For 10 crystals of three elements, PBE0 calculations in the unnamed plane-wave code determine the minimum direct gap one crystal at a time until one matches 1.060 eV within 0.200 eV. Before these calculations, we relax all crystal structures with r2SCAN. The table below lists the mean atomic mass of each candidate, which is already known.

```
candidate         mean atomic mass (u)
Ge3Sn9O16 (C222)                 55.08
HfGe3O8 (P-42m)                  43.70
NaNbO3 (R-3)                     32.78
MgZnO2 (C2/m)                    30.42
GaInAs2 (P3m1)                   83.60
HgPbS2 (I4/mcm)                 117.98
GaInP2 (P3m1)                    61.62
Hf3SnO8 (P-43m)                  65.18
KSbO3 (R-3)                      41.77
In5Sb2P3 (R3m)                   91.05
```

Earlier results for crystals of three elements show that those with a higher mean atomic mass mostly have a smaller minimum direct gap. This guides the choice among the candidates.

1. First, we calculate NaNbO3 and obtain 6.435 eV.
2. The result exceeds the target. We pick In5Sb2P3, with a higher mean atomic mass of 91.05 u, and obtain 0.384 eV.
3. The last two results, joined by a straight line, point to a mean atomic mass of about 84.54 u. Of the candidates left, GaInAs2 lies closest with 83.60 u. It gives 1.061 eV.

This crystal meets the target, and the search ends.